Screening crystals that contain tantalum for a target density of states near the Fermi level

The search covers 15 crystals that contain tantalum for a density of states near the Fermi level of 0.96 states/eV per atom ± 0.06 states/eV per atom. Each candidate is calculated separately with LDA in FLEUR MaX-R8.1. All structures had been relaxed with r2SCAN before these calculations. Known mean atomic mass for all candidates is listed below.

```
candidate,structure,mean atomic mass (u)
Ti2TaPd3Si3,Amm2,75.58
Hf2TaC3,Immm,95.66
Ta2Nb3As5,R-3m,101.52
TaCrN2,P4/mmm,65.24
TaAg3,Cu3Au type,126.14
Ta2NbN3,P-6,82.80
TaNbCN,Pmm2,74.97
Ta3NbN4,Imm2,86.47
Ta2PC,P6_3/mmc,101.22
TaWSi2Ge2,Cmmm,94.37
TaAlAgRu,F-43m,104.22
ZrTaV2Si4,Pmm2,60.80
TaMo3,Cu3Au type,117.20
BaTaO3,cubic perovskite,73.26
TiTa2W3,P2/m,160.21
```

Earlier results for crystals that contain tantalum show that those with a higher mean atomic mass mostly have a higher density of states near the Fermi level. This guides the choice of the next candidate.

First run: TaWSi2Ge2, giving 0.25 states/eV per atom. The result is below target. Next is TaAg3, with a higher mean atomic mass of 126.14 u, giving 1.83 states/eV per atom. From a straight line through the last two points, the target lies at a mean atomic mass of roughly 108.65 u. TaAlAgRu, with 104.22 u, comes closest and gives 0.95 states/eV per atom. With this result inside the tolerance, this crystal is the answer. The search ends.